Selection among crystals of space group Cm that contain nitrogen by band gap

Problem: which of 11 crystals of space group Cm that contain nitrogen has a band gap of 3.3 eV within 0.1 eV? The band gap is calculated one candidate at a time with LDA in SIESTA. Crystal structures were relaxed beforehand with PBE.

For every candidate the mean atomic mass is available in advance:

\begin{tabular}{lr}
\hline
candidate & mean atomic mass (u) \\
\hline
ScAl3N4 & 23 \\
Ga3InN4 & 48 \\
AlIn3P2N2 & 58 \\
SiGeN2O & 29 \\
Y2TaNO8 & 42 \\
Al2GaBN4 & 24 \\
AlIn2BN4 & 40 \\
AlGa4InN6 & 42 \\
MgMnGe2N4 & 35 \\
GaIn5N6 & 61 \\
YSc2Al3N6 & 29 \\
\hline
\end{tabular}

The choice is guided by earlier results for crystals of space group Cm that contain nitrogen, in which a higher mean atomic mass was mostly accompanied by a smaller band gap. Calculation begins with YSc2Al3N6, which gives 0.9 eV. The result falls short of the target. The next candidate has a lower mean atomic mass: ScAl3N4 (23 u), giving 3.7 eV. From a straight line through the two latest results, the mean atomic mass sought is about 24 u, so Al2GaBN4, whose mean atomic mass of 24 u is nearest among those remaining, is calculated next. It gives 3.3 eV. With this result the crystal matches the target of 3.3 eV within the tolerance, and the search stops.